At what strain along [100] under uniaxial stress is the volume per atom of NaMgAs (P4/nmm) equal to 22.08 Å³, within 0.01 Å³? LDA calculations in CP2K give the answer. Runs are possible only at the following settings: -1.5, -1, -0.5 and 0 %.

First run: -1.5 %, result 21.84 Å³. The value so far is too low. Since stretching a crystal usually gives it more volume, the next setting is -0.5 %. It gives 22.00 Å³.

By a straight line through the last two points, the target lies at about 0.00 %. 0 % is the nearest setting and gives 22.08 Å³. This meets the target of 22.08 Å³ within the tolerance, and the search ends after three runs.